Among 8 crystals that contain sulfur, the search looks for a band gap of 1.16 eV, within 0.10 eV. Each candidate is calculated in turn with RPBE in the unnamed plane-wave code.

Each candidate's mean atomic mass is known beforehand, as listed below.

| candidate | mean atomic mass (u) |
|---|---|
| CdS (zinc blende) | 72 |
| CdS (wurtzite) | 72 |
| Li2S (antifluorite) | 15 |
| Na2S (antifluorite) | 26 |
| SiS2 (Ibam) | 31 |
| Rb2S (antifluorite) | 68 |
| HgS (zinc blende) | 116 |
| TaS2 (CdI2 type) | 82 |

Earlier results show a pattern for crystals that contain sulfur. Those with a higher mean atomic mass mostly have a smaller band gap, which guides the next pick. The search starts with SiS2, which gives 3.26 eV. Above the target. A higher mean atomic mass is tried with TaS2 (82 u), which gives 0.00 eV. The last two results, on a straight line, call for a mean atomic mass near 64 u. Rb2S comes closest with 68 u and gives 2.38 eV. Too high, so next is CdS (zinc blende), with its higher mean atomic mass (72 u). It comes out at 1.13 eV. The match to 1.16 eV identifies this crystal as the one sought. Four runs were made in all.